# The biaxial strain in the (10-10) plane at which Nb5C2N3 (R-3m) reaches a target density

The aim here is to find the biaxial strain in the (10-10) plane that gives Nb5C2N3 (R-3m) a density of 7.78 g/cm³ within 0.02 g/cm³. All calculations were done with PBE in the unnamed plane-wave code. Only 0, +1, +2 and +3 % can be used as settings.

Starting at 0 %, I obtain 7.98 g/cm³.

The value so far is too high. Since stretching a crystal usually lowers its density, I moved to +2 %, which gave 7.78 g/cm³. That is close enough to the target of 7.78 g/cm³, and no further runs were needed.